Search among 10 crystals that contain copper for one with a transverse speed of sound of 2.960 km/s, with a tolerance of 0.060 km/s. The transverse speed of sound of each candidate is calculated in turn, with PET-OMat-S in UPET 0.3.1. Earlier calculations already give the mean nearest-neighbour distance of every candidate, listed below.

| candidate | structure | mean nearest-neighbour distance (Å) |
|---|---|---|
| Cu2Pb | I4/mmm | 2.673 |
| GaIn2Cu3O6 | C2/m | 1.925 |
| Al7CuRu8 | I4/mmm | 2.588 |
| Ni3Cu5Pt2 | C2/m | 2.553 |
| CaCu4Sb12 | Im-3 | 2.750 |
| AlCu6Bi | Pmm2 | 2.562 |
| CoNiCu | I4mm | 2.459 |
| GaCu6Bi | Pmm2 | 2.572 |
| Al4CuIr | P4/mmm | 2.556 |
| Al2CuAsTe2 | I-4m2 | 2.542 |

Among crystals that contain copper, a larger mean nearest-neighbour distance has mostly gone with a lower transverse speed of sound in earlier results, so the choice is made with that in mind. CaCu4Sb12 is calculated first and gives 1.476 km/s. Too low. Next is CoNiCu, which has a smaller mean nearest-neighbour distance (2.459 Å), giving 2.928 km/s. Found it. This crystal meets the tolerance after two runs.